**What share of P replaced by As gives TaNbP2 (Imm2) the lattice parameter b we are after**

The question was at which share of P replaced by As the lattice parameter b of TaNbP2 (Imm2) reaches 6.7155 Å, to within 0.0040 Å. I've tried to answer it with PBE calculations in the unnamed code. We can run at 0, 6.25, 12.5 and 25 %, but not at anything in between or beyond those.

Starting at 25 %, I obtained 6.7525 Å. The first run used a setting at one end of the range, and its result was too high. That leaves only the settings on one side, so I tried 12.5 % next, which gave 6.7132 Å. That falls within the tolerance, so no further runs were needed.